Our goal is a maximum gap near the Fermi level of 1.52 eV, within 0.10 eV, among 12 point defects in crystals that contain aluminium. We compute the maximum gap near the Fermi level of one candidate after another with PBEsol in VASP 6.6.1. The table lists the distance to the site's neighbours of every candidate, taken from earlier calculations.

```json
[
  {"candidate": "AlAgS2", "crystal structure": "I-42d", "defect": "Ti-doped, cell of 32 atoms", "mean distance to neighbours (Å)": 2.3321},
  {"candidate": "AlGa2InP4", "crystal structure": "P-42m", "defect": "Si-doped, cell of 32 atoms", "mean distance to neighbours (Å)": 2.2892},
  {"candidate": "AlSb", "crystal structure": "zinc blende", "defect": "Ga-doped, cell of 32 atoms", "mean distance to neighbours (Å)": 2.6550},
  {"candidate": "AlInP2", "crystal structure": "P3m1", "defect": "C-doped, cell of 36 atoms", "mean distance to neighbours (Å)": 2.1346},
  {"candidate": "Al2SbAs", "crystal structure": "R3m", "defect": "Cd-doped, cell of 28 atoms", "mean distance to neighbours (Å)": 2.6891},
  {"candidate": "Na2LiAlH6", "crystal structure": "Fm-3m", "defect": "Pb-doped, cell of 40 atoms", "mean distance to neighbours (Å)": 2.1190},
  {"candidate": "KAlGeO4", "crystal structure": "P31c", "defect": "Ga-doped, cell of 42 atoms", "mean distance to neighbours (Å)": 1.8311},
  {"candidate": "Al3GaO6", "crystal structure": "R3", "defect": "N-doped, cell of 40 atoms", "mean distance to neighbours (Å)": 1.9791},
  {"candidate": "AlInO3", "crystal structure": "R32", "defect": "Cd-doped, cell of 40 atoms", "mean distance to neighbours (Å)": 2.2676},
  {"candidate": "AlIn4P5", "crystal structure": "R3m", "defect": "Cd-doped, cell of 30 atoms", "mean distance to neighbours (Å)": 2.5179},
  {"candidate": "AlCdAsSe", "crystal structure": "R3m", "defect": "Hg-doped, cell of 28 atoms", "mean distance to neighbours (Å)": 2.6415},
  {"candidate": "AlGaAsP", "crystal structure": "P3m1", "defect": "S-doped, cell of 36 atoms", "mean distance to neighbours (Å)": 2.4389}
]
```

Earlier results on point defects in crystals that contain aluminium point to a trend: where the distance to the site's neighbours is larger, the maximum gap near the Fermi level is mostly smaller. This trend guides the choice.

For N-doped Al3GaO6, our first candidate, the maximum gap near the Fermi level is 3.32 eV. The value is too high. Next comes Cd-doped AlIn4P5, whose distance to the site's neighbours of 2.5179 Å is larger, and it gives 0.79 eV. A linear estimate from the last two results points to a distance to the site's neighbours of about 2.3624 Å. We take Ti-doped AlAgS2, at 2.3321 Å the closest remaining candidate, and obtain 1.54 eV. So this is the crystal we want. The search takes three runs in total.